Among 15 films that contain phosphorus, the one with an ionisation energy of 5.05 eV, within 0.07 eV, is sought. The ionisation energy is calculated for one candidate at a time, with LDA in GPAW 26.7.0. Before these calculations, the structures had been relaxed with PBEsol.

Earlier calculations give the following values of band gap for the candidates.

| candidate | crystal structure | film | band gap (eV) |
|---|---|---|---|
| In2AsP(11-20) | R3m | 8.5 Å | 0.96 |
| AlGaInP3(010) | Imm2 | 7.9 Å | 1.11 |
| CsKZn2P2(11-20) | – | 8 Å, Cs at the surface | 1.06 |
| Be5Sn5Sb4P6(110) | – | 10 Å, Sb at the surface | 0.45 |
| Al2GaAs2P(11-20) | P3m1 | 7.9 Å | 1.07 |
| Al2InAsP2(11-20) | P3m1 | 6.0 Å | 0.48 |
| KZnP(11-20) | – | 8 Å, K at the surface | 1.23 |
| AlIn4As2P3(010) | Cm | 4.2 Å | 1.71 |
| CdGeP2(11-20) | R3m | 8.0 Å | 0.40 |
| Al5As2P3(100) | Imm2 | 7.9 Å | 1.27 |
| Ga2SbP(110) | – | 9 Å, P at the surface | 0.32 |
| AlGaAsP(11-20) | – | 8 Å, P at the surface | 1.10 |
| AlP(11-20) | wurtzite | 5.8 Å | 1.21 |
| Ga3SbAsP(11-20) | P3m1 | 8.1 Å | 0.81 |
| AlGaSbP(11-20) | P3m1 | 4.1 Å | 1.53 |

For films that contain phosphorus, earlier results indicate that band gap and ionisation energy mostly rise together. The candidates are chosen with this in mind.

1. The first choice is AlGaAsP(11-20), with a result of 5.58 eV.
2. The result is too high. A smaller band gap is therefore sought. Ga3SbAsP(11-20) is chosen (0.81 eV), and it gives 5.08 eV.

With this crystal, the search is complete after two runs.